Screening crystals that contain zirconium for a target density

Target: a density of 4.424 g/cm³, within 0.200 g/cm³, among 16 crystals that contain zirconium. Candidates are run one by one with PBEsol in Quantum ESPRESSO. The table gives the known mean atomic mass for every candidate.

```
candidate           mean atomic mass (u)
ZrWN2 (P-6m2)                      75.77
ZrHfNbN3 (P-3m1)                   67.44
ZrHgCO (P3m1)                      79.96
ZrTiPd2Si4 (Pm)                    58.03
ZrSe (WC type)                     85.10
Zr2HfTa2N5 (R-3m)                  79.29
ZrTi6N7 (C2/m)                     34.03
Sr2ZrHfO6 (P4mm)                   54.09
ZrCdF6 (R-3m)                      39.70
ZrTi2TaSi6Ge2 (C2)                 56.81
ZrTiO4 (C2)                        33.85
ZrNbO4 (P4/mmm)                    41.35
ZrTi2NiSi4 (Pmm2)                  44.75
Zr2HfO6 (P-3m1)                    50.77
Zr3Ti2NbN6 (C2/m)                  45.53
BaSrZrPbO6 (F-43m)                 61.94
```

Guide for crystals that contain zirconium, from earlier results: a higher mean atomic mass mostly comes with a higher density.

ZrTi6N7 is run first and yields 5.839 g/cm³. Above the target. A lower mean atomic mass is tried with ZrTiO4 (33.85 u), which gives 4.385 g/cm³. This crystal is the one looked for, found after two runs.